### The electron affinity of films that contain gallium and the search for a target value

For 11 films that contain gallium, an electron affinity of 3.58 eV is sought, within 0.04 eV. One candidate at a time is calculated, using PBEsol in GPAW 26.7.0. Before these calculations, the structures had been relaxed with r2SCAN.

The band gap of each candidate is known from earlier calculations. The values are listed below.

| candidate | crystal structure | film | band gap (eV) |
|---|---|---|---|
| AlGaInP3(010) | Cm | 7.9 Å | 1.4 |
| Ga3InSb2As2(11-20) | P3m1 | 6.4 Å | 0.5 |
| AlGa4P5(100) | Imm2 | 5.8 Å | 0.4 |
| GaIn2SbAs2(010) | Cm | 4.3 Å | 1.4 |
| GaAlAs2(100) | Pmn2_1 | 4.0 Å | 1.8 |
| GaInAs2(11-20) | P3m1 | 8.3 Å | 1.3 |
| Ga2In2SbAs3(010) | Cm | 10.6 Å | 0.7 |
| Al3Ga2P5(010) | Cm | 3.9 Å | 2.2 |
| Ga2InAs2P(100) | Imm2 | 8.1 Å | 1.2 |
| Ga3In2As5(010) | Cm | 6.2 Å | 0.4 |
| Ga4Sb3As(010) | Cm | 10.6 Å | 0.5 |

For films that contain gallium, earlier results indicate that a larger band gap mostly goes with a smaller electron affinity. The candidates are chosen with this in mind.

The first candidate is Ga2In2SbAs3(010). Its electron affinity comes out as 4.06 eV.

Too high a value is found. Next comes GaInAs2(11-20), whose band gap is larger, at 1.3 eV. The result is 3.81 eV.

The target is placed at a band gap of about 1.9 eV by a straight line. The nearest candidate left is GaAlAs2(100), with 1.8 eV. It gives 3.57 eV.

With this crystal, the search is complete after three runs.